## Which of the films that contain tellurium has the wanted electron affinity

Question: which of 12 films that contain tellurium has an electron affinity of 3.27 eV, within 0.03 eV? Electron affinity was calculated one candidate at a time with WC in SIESTA 5.4.2. The input structures are PBEsol-relaxed. Each candidate already has a calculated band gap from earlier work. These are the values:

```
candidate           crystal structure    film  band gap (eV)
CdSnTe2(11-20)                   R-3m   4.4 Å            0.8
InTe(101)                      I4/mcm   5.4 Å            0.6
GeSn2Te2Se(11-20)                P3m1   8.5 Å            0.6
Cd3Te2Se(100)                    Imm2   4.5 Å            2.3
MgCd4Te2Se3(11-20)                R3m   8.8 Å            1.7
CaTe(001)                   rock salt  12.6 Å            1.8
ZnCdHgTe3(010)                   Imm2   6.7 Å            1.5
GaCuTe2(110)                    I-42d   6.4 Å            0.3
In2TeC(11-20)                     R3m   3.9 Å            1.1
SnPb2TeSe2(100)                  Immm   4.3 Å            0.6
ZnHg3Te2Se2(010)                   Cm   8.7 Å            1.1
SnPb4TeSe4(11-20)                 R3m   4.3 Å            1.4
```

The choice is guided by earlier results for films that contain tellurium, where a larger band gap mostly came with a smaller electron affinity. InTe(101) first: 4.03 eV. That is above target. Next is ZnCdHgTe3(010), with a larger band gap of 1.5 eV. Result: 3.59 eV. Linear estimate from the last two points: band gap about 2.2 eV. Nearest candidate left: Cd3Te2Se(100) at 2.3 eV. Result: 3.28 eV. This crystal meets the target within the tolerance. Total: three runs.